Searching crystals of two elements for a given density

We seek, among 12 crystals of two elements, one with a density of 4.20 g/cm³ (tolerance 0.20 g/cm³). Candidates are calculated one by one with PBE in VASP. For every candidate the mean atomic mass is known in advance:

| candidate | structure | mean atomic mass (u) |
|---|---|---|
| Ga2In3 | I4/mmm | 96.8 |
| PdSi | P2_13 | 67.3 |
| SiGe | P3m1 | 50.4 |
| NbSn2 | Fddd | 110.1 |
| Mn2As | P4/nmm | 61.6 |
| SrSm | R-3m | 119.0 |
| Na3Sb | Fm-3m | 47.7 |
| MgZn | Pmma | 44.8 |
| LiCd | P4/mmm | 59.7 |
| TbTe | rock salt | 143.3 |
| ZnAg3 | Cu3Au type | 97.2 |
| Ni5Pt | Cmmm | 81.4 |

We are guided by earlier results for crystals of two elements: where the mean atomic mass is higher, the density is mostly higher as well. Starting with PdSi, the calculated density is 7.68 g/cm³. Since the value exceeds the target, we choose a lower mean atomic mass: MgZn (44.8 u), which gives 4.15 g/cm³. That is close enough to the target, so this crystal is the answer.